The task was to find the pressure that brought the band gap of Zn2CdHgS4 (Cm) to 1.374 eV, within 0.007 eV. Calculations were done with r2SCAN in VASP 6.6.1. Only the settings 0, 1.5, 3 and 6 GPa were accessible to the calculations.

We started at 0 GPa, which gave 1.287 eV. With the first run at one end of the range and its value too low, the remaining settings all lay on one side. We ran 3 GPa next and obtained 1.373 eV. That result lay close enough to the target of 1.374 eV, so no further runs were made.